The task is to identify, among 14 crystals that contain carbon, one with a minimum direct gap of 3.910 eV within 0.090 eV. Calculations with PBE in the unnamed code are carried out for one candidate at a time. The table below gives the known mean atomic mass for every candidate.

| candidate | structure | mean atomic mass (u) |
|---|---|---|
| Si2SnCO8 | Cmmm | 26.2 |
| SiC | wurtzite | 20.0 |
| HfSi7C8 | R3m | 29.4 |
| GeC | wurtzite | 42.3 |
| SnCO4 | P2_1 | 32.5 |
| Si3PbC4 | P3m1 | 42.4 |
| Cd2AgCCl | P4/mmm | 76.0 |
| Ti2Si3C5 | P3m1 | 24.0 |
| SrC2 | I4/mmm | 37.2 |
| HfSi5C6 | P3m1 | 32.6 |
| SnAs2H5CI3 | Amm2 | 55.5 |
| HfSi3C4 | P3m1 | 38.8 |
| Si5GeC6 | P3m1 | 23.8 |
| ZrSi3C4 | P3m1 | 27.9 |

For crystals that contain carbon, a higher mean atomic mass has mostly been accompanied by a smaller minimum direct gap in earlier results. This relation is used to direct the search. The search started from HfSi5C6, for which the calculated minimum direct gap is 1.284 eV. Since the value falls short of the target, the next candidate was chosen with a lower mean atomic mass. This is SiC, at 20.0 u, and the result was 3.945 eV. SiC, with a result of 3.945 eV, fulfils the target, and the search is complete.